Among 8 crystals of space group I4/mmm that contain oxygen, we search for one whose effective electron mass is 1.0 mₑ within 0.1 mₑ. The candidates are calculated one by one with LDA, using VASP 6.6.1. Structural relaxation was done beforehand with PBEsol. The table below gives the band gap for each candidate, taken from earlier calculations.

| candidate | band gap (eV) |
|---|---|
| Ba3Sc2O5F2 | 3.91 |
| Ba3Sn2O7 | 1.84 |
| Ba3In2O5F2 | 1.76 |
| Ba3Y2O6 | 2.53 |
| Ba3Sc2O6 | 1.92 |
| Ba3Pb2O7 | 0.36 |
| Ba3Y2O5F2 | 3.55 |
| Ba3In2O6 | 0.91 |

Earlier results suggest a useful rule for crystals of space group I4/mmm that contain oxygen: those with a larger band gap mostly have a larger effective electron mass. The search followed this rule.

The first candidate is Ba3Pb2O7, and its effective electron mass comes out as 0.3 mₑ. Since the value is too low, the next choice is Ba3Y2O6, with a larger band gap of 2.53 eV. Its result is 1.3 mₑ. A straight-line estimate through the latest two results gives a band gap of about 1.88 eV. Of the candidates not yet calculated, Ba3Sn2O7 lies nearest, at 1.84 eV, and yields 0.3 mₑ. A linear estimate from the last two results gives a band gap of about 2.32 eV. The closest remaining candidate is Ba3Sc2O6, at 1.92 eV. It gives 1.0 mₑ. This crystal therefore meets the requirement, which completes the search after four runs.